Searching crystals of three elements for a chosen effective hole mass

Which of 13 crystals of three elements has an effective hole mass of 0.83 mₑ, within 0.08 mₑ? We calculate the effective hole mass with OFR2 in VASP 6.6.1, one candidate at a time. The table below collects the band gap of the candidates, taken from earlier calculations.

| candidate | band gap (eV) |
|---|---|
| B2PN (Pmn2_1) | 0.475 |
| Sc2C3N6 (C2/m) | 1.770 |
| MgWN2 (P6_3/mmc) | 1.135 |
| CsNa2As (Heusler) | 1.027 |
| HfSiO4 (I4_1/amd) | 5.496 |
| NbCoSi (half-Heusler) | 0.956 |
| Mg5Se4S (Immm) | 2.140 |
| CdSiP2 (I-42d) | 1.419 |
| Sr2CaSe3 (P-3m1) | 2.266 |
| TiAlAu (half-Heusler) | 0.805 |
| Sr2CaO3 (P-3m1) | 3.374 |
| HfGeO4 (I4_1/amd) | 4.312 |
| Cd6SeS5 (P3m1) | 0.892 |

In earlier results for crystals of three elements, the band gap and the effective hole mass mostly rise together, so a larger band gap points to a larger effective hole mass. This guides the choice.

First, we calculate Sr2CaSe3. The result is 0.44 mₑ. Since the result is below the target, we look for a larger band gap. Sr2CaO3, at 3.374 eV, gives 0.85 mₑ. With a result this close to 0.83 mₑ, this crystal is the answer, found after two runs.